This search covers 11 crystals that contain gallium. The aim is a formation energy of -1.02 eV/atom, with a tolerance of 0.04 eV/atom, and the formation energy is computed with SevenNet-0 in SevenNet 0.13.0 for one candidate at a time.

Below are the values of volume per atom for all candidates, as obtained in earlier calculations.

| candidate | volume per atom (Å³) |
|---|---|
| LiGa2Pt (Heusler) | 14.764 |
| GaInS3 (R3c) | 21.472 |
| V4GaS8 (F-43m) | 17.765 |
| Al3GaB2As6 (P31m) | 20.025 |
| AlGa3In6P10 (C2) | 23.987 |
| AlGa2As3 (C222_1) | 23.697 |
| GaN (wurtzite) | 11.747 |
| Ga2SbP (Pmm2) | 24.780 |
| Ga2SbP (P4/mmm) | 20.527 |
| GaInAg2Se4 (P222_1) | 27.429 |
| GaAgSn2O6 (R3) | 12.320 |

For crystals that contain gallium, previous results suggest that the volume per atom and the formation energy tend to rise together: a larger volume per atom mostly means a higher formation energy. The search makes use of this. The first candidate is Ga2SbP (Pmm2), and its formation energy comes out as -0.23 eV/atom. Too high. We therefore moved to a smaller volume per atom and took GaAgSn2O6, with 12.320 Å³. It yields -1.37 eV/atom. A linear estimate from the two most recent results gives a volume per atom of about 16.145 Å³. The nearest remaining crystal is LiGa2Pt, with 14.764 Å³, and it gives -0.62 eV/atom. The search has ended without a match. Taken together, the results so far and the rule that guided the search place the wanted crystal at volume per atom between 12.320 Å³ and 14.764 Å³, but none of the untried candidates falls in that range. The nearest result came from GaAgSn2O6, at -1.37 eV/atom.